## Finding the biaxial strain in the (0001) plane at which ScInO3 (R-3) reaches a target mean nearest-neighbour distance

For ScInO3 (R-3), the biaxial strain in the (0001) plane is sought at which the mean nearest-neighbour distance equals 2.0762 Å to within 0.0010 Å. The runs use PBEsol in CP2K. Calculations can be done at -1, -0.5, 0, +0.5 and +1 % and at no other setting.

A first calculation at 0 % yields 2.0702 Å.

It is known that stretching a crystal usually moves its atoms apart. With the current value too low, the search continues at +1 %, which yields 2.0825 Å.

By a linear estimate from the last two runs, the target lies at about +0.49 %. The next run is at +0.5 %, the nearest available setting, and gives 2.0763 Å.

This agrees with 2.0762 Å to within the tolerance, and the search is complete.

All runs described in this section are collected in the following table in the order they were carried out.

\begin{tabular}{lr}
\hline
strain (\%) & mean nearest-neighbour distance (Å) \\
\hline
0 & 2.0702 \\
1 & 2.0825 \\
0.5 & 2.0763 \\
\hline
\end{tabular}